### Search among crystals that contain tungsten for a given longitudinal speed of sound

Among 17 crystals that contain tungsten, one is sought whose longitudinal speed of sound lies within 0.100 km/s of 6.222 km/s. Each candidate is calculated in turn with LDA in SIESTA.

For each candidate, the volume per atom is already available from previous calculations, as follows.

| candidate | structure | volume per atom (Å³) |
|---|---|---|
| TaW | CsCl type | 16.183 |
| BaWO3 | cubic perovskite | 12.790 |
| Ta3W5 | Pmmm | 15.978 |
| Nb3W | P2/m | 16.668 |
| BaSrW2O8 | I-4 | 14.864 |
| ReW2O9 | Cmmm | 13.276 |
| TaCo6W | P-6m2 | 11.059 |
| TiWSi2 | P-6m2 | 14.336 |
| Ca2WMoO8 | I-4 | 12.149 |
| WN | NiAs type | 9.953 |
| Ru3W | Pmmm | 13.783 |
| WSe3 | P6/mmm | 31.763 |
| WS2 | Pa-3 | 16.314 |
| WO3 | P6/mmm | 14.812 |
| RhW | P4/mmm | 14.240 |
| TaW | Cmmm | 16.110 |
| VWN2 | P-3m1 | 9.071 |

Within crystals that contain tungsten, the volume per atom and the longitudinal speed of sound have so far tended to move in opposite directions, those with a larger volume per atom mostly having a lower longitudinal speed of sound. This informs the selection. WSe3 is calculated first, giving a longitudinal speed of sound of 4.404 km/s. The result falls short of the target. The next candidate therefore has a smaller volume per atom: Nb3W (16.668 Å³), which gives 5.000 km/s. This is too low, so a crystal with a smaller volume per atom is taken next: TaCo6W, with 11.059 Å³. It gives 6.285 km/s. This is the crystal that was sought, and the search ends.